From 10 crystals that contain carbon, a crystal with a band gap of 4.4 eV, within 0.3 eV, is to be found. Candidates are calculated singly with r2SCAN+rVV10 in the unnamed code.

Each candidate is listed below together with its known mean atomic mass.

| candidate | mean atomic mass (u) |
|---|---|
| CO2 (R-3c) | 14.7 |
| Te2C (R-3c) | 89.1 |
| SiGe2C3 (P3m1) | 34.9 |
| HC (Pbca) | 6.5 |
| H5C4SNO4 (P-1) | 10.9 |
| Te2C (CdI2 type) | 89.1 |
| Te2C (Pa-3) | 89.1 |
| Si3Ge2Sn3C4 (P3m1) | 52.8 |
| CS2 (R-3c) | 25.4 |
| SiH9C3Cl (P2_1/m) | 7.8 |

The choice is guided by a trend seen in earlier results for crystals that contain carbon: as the mean atomic mass rises, the band gap mostly falls.

First, Si3Ge2Sn3C4 is calculated. Its band gap is 0.0 eV. Since the value is too low, HC is calculated next for its lower mean atomic mass of 6.5 u. The result is 4.6 eV. The search ends with HC, whose value of 4.6 eV meets the target of 4.4 eV after two runs.